Which of 12 crystals that contain molybdenum has a formation energy of -0.4793 eV/atom, within 0.0500 eV/atom? I calculate the formation energy one candidate at a time with LDA in CP2K. The table below lists the mean nearest-neighbour distance of every candidate, taken from earlier calculations.

| candidate | structure | mean nearest-neighbour distance (Å) |
|---|---|---|
| VMoSi4 | Cmme | 2.5318 |
| Mo4Se5S3 | P3m1 | 2.4499 |
| MoBiBr | P-6m2 | 2.7480 |
| MoSe2 | P6_3/mmc | 2.5108 |
| Mo2TeSe2S | Pm | 2.5032 |
| MoS2 | P6_3/mmc | 2.3855 |
| InMoO4 | Cmmm | 1.9704 |
| MoTeSe | R3m | 2.5841 |
| ZrMo3N4 | Cmmm | 2.1354 |
| CrMoSe4 | P-6m2 | 2.4523 |
| VMoN2 | P-3m1 | 2.0668 |
| Al2Mo | antifluorite | 2.5786 |

Among crystals that contain molybdenum, a larger mean nearest-neighbour distance has mostly gone with a higher formation energy in earlier results. This guides which candidate I try next.

First, Mo2TeSe2S: -0.6450 eV/atom. That is too low, so I turn to a crystal with a larger mean nearest-neighbour distance: Al2Mo, at 2.5786 Å. It gives 0.4798 eV/atom. A straight line through the last two results puts the target at a mean nearest-neighbour distance of about 2.5143 Å. Of those left, MoSe2 comes nearest (2.5108 Å), and it gives -0.6807 eV/atom. Fitting a straight line to the last two results gives a mean nearest-neighbour distance of about 2.5226 Å. The nearest candidate left is VMoSi4, at 2.5318 Å, which gives -0.4998 eV/atom. This crystal meets the target, which ends the search after four runs.